Among 11 crystals that contain tin, we search for one with a Debye temperature of 166.81 K, within 10.00 K, calculating each candidate in turn with PET-OMAD-S in UPET.

The following table gives the known mean atomic mass of each candidate.

```
candidate    structure  mean atomic mass (u)
Mg2GeSnP4          I-4                 45.48
AgAuSn          I4/mmm                141.18
Si4GeSn           Imm2                 50.61
Ge3Sn3N8            R3                 49.01
HfSnO4          I4_1md                 60.20
SnPb3Te2Se2       C2/m                144.18
SiGeSn2           C2/m                 84.53
Si2GeSnC2        I-4m2                 45.26
Zn2GeSnP4          I-4                 55.75
Na2ZnSnSe3S         Cm                 62.38
SnPb3Te4         Pm-3m                156.34
```

Among crystals that contain tin, a higher mean atomic mass mostly goes with a lower Debye temperature, according to earlier results. The search uses this to pick its next candidate. For Si4GeSn, the first candidate, the calculation returns 375.98 K. To bring the value down, we try AgAuSn, with a mean atomic mass of 141.18 u, which is higher. It returns 165.85 K. The result meets the target of 166.81 K, so this crystal is the answer.